The question is at which biaxial strain in the (010) plane the mean nearest-neighbour distance of Ta2NbMoSe8 (Imm2) reaches 2.5796 Å, within 0.0010 Å. Calculations with PBE+D3(BJ) in VASP answer it. Calculations can be performed at 0, +1.2, +2.4 and +3.6 % and at no other setting.

The first run is made at 0 %. It gives 2.5714 Å. Status: the value is too low. Known relation: stretching a crystal usually moves its atoms apart. Next setting: +1.2 %. Result: 2.5791 Å. This lies within the tolerance. The search ends after two runs.